Choosing among crystals of space group I4/mmm by their Young's moduli

Problem: find a crystal among 11 crystals of space group I4/mmm with a Young's modulus of 56 GPa, within 9 GPa. Method: calculate the Young's modulus with PET-OMat-S in UPET, candidate by candidate. We begin from earlier calculations, which give the following mean nearest-neighbour distance for the candidates.

```
candidate	mean nearest-neighbour distance (Å)
YSc2GaN4	2.20
Ni8Cu2Ag2Sn3Sb	2.59
Cu2Ir	2.58
Cr4N3	2.00
Sn2Pb2Te3Se	3.15
Ti3Ga	2.77
InCuPd2	2.76
Ta3Nb2	2.87
Sc5In2N7	2.25
FeP	2.30
TiAl4Co6Mo	2.48
```

In crystals of space group I4/mmm, as earlier results show, the Young's modulus is mostly lower where the mean nearest-neighbour distance is larger. This points to which candidate to take.

Our first choice is Cr4N3, and its Young's modulus is 275 GPa. Since the value is too high, we choose Ti3Ga, whose mean nearest-neighbour distance is larger, at 2.77 Å. Its result is 139 GPa. The result is above the target. We therefore turn to a crystal with a larger mean nearest-neighbour distance, namely Sn2Pb2Te3Se (3.15 Å), and obtain 51 GPa. No further crystals need to be checked, since this one is within the tolerance of the target.